**Search over thickness of a film with (001) faces for a chosen mean nearest-neighbour distance of CaAg (Cmcm)**

At which thickness of a film with (001) faces does the mean nearest-neighbour distance of CaAg (Cmcm) come to 2.9711 Å, within 0.0030 Å? The search answers this with MACE-MPA-0 calculations in MACE. Calculations are available only at 4.7, 7, 9.4 and 11.7 Å.

At 11.7 Å, the first run gives 3.0291 Å.

The first run used an extreme setting. Its value was too high. Only settings on one side remain. The next run uses 9.4 Å. It gives 3.0181 Å.

The value moved toward the target but did not reach it. A run further on, at 7 Å, gives 3.0169 Å.

Further in the same direction lies 4.7 Å. The run there gives 2.9731 Å.

The target of 2.9711 Å is reached within the tolerance. The search ends after four runs.